At which strain along [1-100] under uniaxial stress does the transverse strain of PdTe2 (CdI2 type) come to 0.7 %, within 0.1 %? Calculations with MACE-MPA-0 in MACE 0.3.16 answer this. Runs are possible at -2, -1, +1 and +2 % only.

The search begins at −1 %, which yields 0.4 %.

The current value is too low. It is known that a crystal that is stretched in one direction usually shrinks across it. This points the search to −2 %, and the run there gives 0.7 %.

This result is close enough to 0.7 %, and the search ends after two runs.